## Finding the biaxial strain in the (11-20) plane at which InAg2Au (P3m1) reaches a set in-plane stress

Aim: find the biaxial strain in the (11-20) plane at which the in-plane stress of InAg2Au (P3m1) reaches -1.29 GPa, within 0.20 GPa. Calculations with PBE in SIESTA 5.4.2 answer this. Runs are possible only at -2.4, -1.2, +1.2 and +2.4 %.

Run 1 is at -1.2 %. It gives -0.29 GPa. The value so far is too high. Since more stretching needs more tensile stress, the next setting is -2.4 %. It gives -1.34 GPa. This is within the tolerance. The search ends.